# On the thickness of a film with (10-10) faces required for a given band gap in MgSe (wurtzite)

This page records a search for the thickness of a film with (10-10) faces that brings the band gap of MgSe (wurtzite) to 2.71 eV (tolerance 0.01 eV), using RPBE+D3 as implemented in GPAW. The geometries were taken from an earlier relaxation performed with PBEsol. Runs can be carried out at 7.3, 11, 14.6 and 18.3 Å and at no other settings.

A first calculation at 7.3 Å gives a value of 2.88 eV.
The value from the first run, taken at an end of the range, was too high. Since the search cannot go further in that direction, it proceeds to 11 Å, where the value is 2.75 eV.
The previous step approached the target without reaching it. A run further along, at 18.3 Å, gives 2.69 eV.
As 11 Å and 18.3 Å enclose the target, the search continues at 14.6 Å, where the value is 2.71 eV.
As this lies within the tolerance around the target value, 2.71 eV, the search stops here after four runs.